At which pressure does the lattice parameter a of AlGa3In2P6 (Cm) come to 19.3027 Å, within 0.0300 Å? Calculations with PET-OMAD-S in UPET are used to answer this. Only the settings 0, 3, 6 and 9 GPa were available for the runs.

With the setting at 0 GPa, the first result is 19.5628 Å.

With the value too high, the choice of the next setting follows from the fact that pressure usually shortens the lattice parameters. It is 3 GPa, with a result of 19.2958 Å.

With this value inside the tolerance, the search stops after two runs.